The aim is to find the strain along [001] under uniaxial stress at which the volume per atom of HfTiO4 (I4_1md) equals 11.619 Å³, within a tolerance of 0.007 Å³. The calculations use rev-vdW-DF2 in VASP. The set of settings at which calculations were possible is limited to 0, +1.2, +2.4 and +3.6 %.

The starting point is 0 %, for which the calculation returns 11.523 Å³. The value obtained so far is too low. Since stretching a crystal usually gives it more volume, the next run uses +1.2 %, which gives 11.572 Å³. A linear estimate from the last two runs places the target near +2.4 %. The closest setting that can be used is +2.4 %, and there the value is 11.618 Å³. With 11.618 Å³ at +2.4 %, the target of 11.619 Å³ is reached within the tolerance after three runs in total.